The question is at which pressure the band gap of HfSnO4 (Cmmm) reaches 2.482 eV, within 0.010 eV. Calculations with PBEsol in GPAW are used to answer it. Calculations are available only at 0, 2.5, 5 and 7.5 GPa.

The search begins at 0 GPa, which yields 2.309 eV. The opening run, at an outermost setting, returned a value below the target. All remaining candidates lie on one side of it. The search continues with 2.5 GPa, which gives 2.397 eV. A linear estimate based on the two most recent runs gives about 4.9 GPa. The nearest setting available is 5 GPa, and the result there is 2.480 eV. This meets the target of 2.482 eV within the tolerance. Three runs were needed in total.

The following table summarizes every run in chronological order.

| pressure (GPa) | band gap (eV) |
|---|---|
| 0 | 2.309 |
| 2.5 | 2.397 |
| 5 | 2.480 |